The task is to find, among 11 crystals that contain scandium, a crystal with a formation energy of -0.61 eV/atom, within 0.06 eV/atom. Candidates are calculated one after another with LDA in VASP.

The following table gives the mean nearest-neighbour distance of the candidates, as obtained in earlier calculations.

```
candidate	structure	mean nearest-neighbour distance (Å)
ScIrAs	P-62m	2.567
ScFeAsO	P4/nmm	2.173
YScGa10Pt2	Pmmm	2.614
ScZnAu6	P4/mmm	2.849
ScCdS2Cl	P2/m	2.524
YScGa10Ni2	Pmmm	2.528
ScGaN2	C2/m	2.116
ScInN2	Cm	2.096
ScGa2InO6	P-6m2	1.962
ScGaInN3	C2/m	2.131
ScZnGe	P-62m	2.583
```

In earlier results for crystals that contain scandium, the mean nearest-neighbour distance and the formation energy mostly rise together: a larger mean nearest-neighbour distance goes with a higher formation energy. This is used to select the next candidate.

The first candidate is ScGaInN3, and its formation energy comes out as -0.83 eV/atom. The result falls short of the target. The next candidate therefore has a larger mean nearest-neighbour distance: ScFeAsO (2.173 Å), which gives -1.94 eV/atom. The result for ScFeAsO moved away from the target, against the rule of thumb, so the mean nearest-neighbour distance is not all that counts. The search continues. Since the value lies below the target, ScZnAu6 follows, with its larger mean nearest-neighbour distance of 2.849 Å. It yields -0.33 eV/atom. The result exceeds the target. The next candidate therefore has a smaller mean nearest-neighbour distance: YScGa10Pt2 (2.614 Å), which gives -0.59 eV/atom. The result falls within the tolerance, and the search among the crystals stops here after four runs.